## Minimum direct gap of Mg4SiGeO8 (P3m1) as a function of biaxial strain in the (10-10) plane

This section determines the biaxial strain in the (10-10) plane at which the minimum direct gap of Mg4SiGeO8 (P3m1) reaches 3.759 eV, within 0.010 eV. The question is answered by calculations with PBEsol in VASP 6.6.1. The set of permitted settings comprises 0, +0.75, +1.5 and +2.25 % and nothing beyond these.

The starting point is 0 %, which gives 3.908 eV. The search began at the edge of the range of settings, where the computed value proved too high. All remaining candidates lie on a single side, and among them +0.75 % is examined next, with a result of 3.833 eV.

The last two runs, joined by a straight line, indicate the target at roughly +1.49 %. The closest setting that can be used is +1.5 %, where the result is 3.755 eV. The target is thereby reached within the tolerance, and the search closes after three runs.

The complete set of runs is given in the table below, in chronological order.

```
strain (%)  minimum direct gap (eV)
0                             3.908
0.75                          3.833
1.5                           3.755
```